This brief records a search for the share of Al replaced by Sc that brings the band gap of AlAgO2 (R-3m) to 4.270 eV, to within 0.030 eV, using HISS as implemented in the unnamed code. Prior to these calculations, all structures were relaxed using r2SCAN. The admissible settings are limited to 0, 33.3, 66.7 and 100 %.

The search begins at 66.7 %, which gives 3.943 eV. Being too low, the result calls for a second run to establish the direction. At 100 %, the value is 4.260 eV. The target is thereby reached within the tolerance, which ends the search after a total of two runs.